**Share of Ga replaced by Al needed for a given density in Ga2AsP (P3m1)**

At what share of Ga replaced by Al is the density of Ga2AsP (P3m1) equal to 3.227 g/cm³, within 0.080 g/cm³? PBE calculations in the unnamed code give the answer. Runs are possible only at the following settings: 0, 33.3, 50, 83.3 and 100 %.

Starting at 50 % gives 3.789 g/cm³. Too high. One point gives no direction, so the next run is at 33.3 %, with 4.054 g/cm³. By a straight line through the last two points, the target lies at about 85 %. 83.3 % is the nearest setting and gives 3.261 g/cm³. Close enough to the target. Search finished after three runs.

All runs described above are collected here in the order of execution.

<table>
<tr><th>share replaced (%)</th><th>density (g/cm³)</th></tr>
<tr><td>50</td><td>3.789</td></tr>
<tr><td>33.3</td><td>4.054</td></tr>
<tr><td>83.3</td><td>3.261</td></tr>
</table>